Finding the right pressure for a target density of WSnO5 (Cc)

At what pressure is the density of WSnO5 (Cc) equal to 7.682 g/cm³, within 0.020 g/cm³? We settle this with PBEsol calculations in VASP 6.6.1. Only the settings 0, 2, 4 and 6 GPa can actually be computed here.

The first run, at 0 GPa, gives 7.536 g/cm³.

The current value is too low. From physics, pressure raises the density, so the search moves on to 2 GPa. The result is 7.678 g/cm³.

That meets the target, so we stop after two runs.